At which biaxial strain in the (0001) plane does the minimum optical phonon frequency of Al2O3 (R-3c) reach 269 cm⁻¹, within 1 cm⁻¹? Rigid-ion Morse calculations in LAMMPS 22 Jul 2025 answer this. Calculations are available only at -2.25, -1.5, -0.75 and 0 %.

First run: -2.25 %, giving 274 cm⁻¹.

Because the first run, at the end of the range, gave too high a value, all remaining candidates lie on one side. The next is -1.5 %, with a result of 268 cm⁻¹.

The result meets the target of 269 cm⁻¹ within the tolerance. The search is complete.

The runs, interpolated, place exactly 269 cm⁻¹ near -1.625 %.